At which share of Ge replaced by Si does the volume per atom of Ge (diamond) reach 23.96 Å³, within 0.20 Å³? Calculations with PBE in VASP 6.6.1 are used to find out. For this, the options are 0, 37.5, 50, 87.5 and 100 %, with nothing outside that list.

First up is 37.5 %, giving 22.34 Å³. The value is too low so far. One run is not enough to tell which direction helps, so we try 0 % next, which gives 23.88 Å³. Close enough to 23.96 Å³, so no further runs are needed.